The aim of this part of the work was to locate the strain along [001] under uniaxial stress for which the transverse strain of BaTi2PbO6 (Pmm2) equals 0.404 % within a tolerance of 0.040 %. The calculations were carried out with PBEsol in VASP 6.6.1. Since runs are possible only at -2, -1, +1 and +2 %, the answer is restricted to these values.

At +1 %, the initial run gives -0.203 %. It is known that a crystal that is stretched in one direction usually shrinks across it. As the current result was too low, this pointed to -1 % as the next setting, and the run there gave 0.212 %.

Drawing a straight line through the last two points suggests that the target is reached at roughly -1.9 %. At the nearest available setting, -2 %, the calculation yields 0.430 %. The result is thus within the tolerance, and the search concluded after three runs in total.